## Locating a target volume per atom among crystals of two elements

Which of 10 crystals of two elements has a volume per atom of 26.0 Å³, within 0.9 Å³? The volume per atom is calculated with PBE+D3(BJ)+SOC in VASP for one candidate at a time.

For all candidates, the mean atomic mass is known beforehand. It is listed below.

| candidate | mean atomic mass (u) |
|---|---|
| LiPb (WC type) | 107 |
| SiC3 (P-6m2) | 16 |
| CdPb (WC type) | 160 |
| HgPb (WC type) | 204 |
| AgI (rock salt) | 117 |
| ZnPb (WC type) | 136 |
| MgPb (WC type) | 116 |
| CdTe (zinc blende) | 120 |
| GeC3 (P-6m2) | 27 |
| InSb (zinc blende) | 118 |

Previous results for crystals of two elements show mean atomic mass and volume per atom rising mostly together, those with a higher mean atomic mass having a larger volume per atom. This guides the selection. The calculation for the first candidate, GeC3, yields 13.4 Å³. To raise the value, a crystal with a higher mean atomic mass is needed. CdTe, with 120 u, gives 34.7 Å³. The result is too high. The next candidate therefore has a lower mean atomic mass: MgPb, at 116 u, which gives 25.9 Å³. It is thus the crystal that was looked for.